The question is at which strain along [0001] under uniaxial stress the volume per atom of TiSnSe4 (P3m1) reaches 24.595 Å³, within 0.020 Å³. This is answered by calculations with PET-MAD-S 1.6+D3(BJ) in UPET 0.3.1. Apart from 0, +0.75, +1.5 and +2.25 %, no settings are accessible to the runs.

A first calculation was made at 0 %, giving 24.298 Å³. The value so far is too low. Since stretching a crystal usually gives it more volume, the next run uses +1.5 %, which gives 24.599 Å³. That lies within the tolerance, and no further runs were needed. An interpolation between the calculated points places exactly 24.595 Å³ at roughly +1.480 %.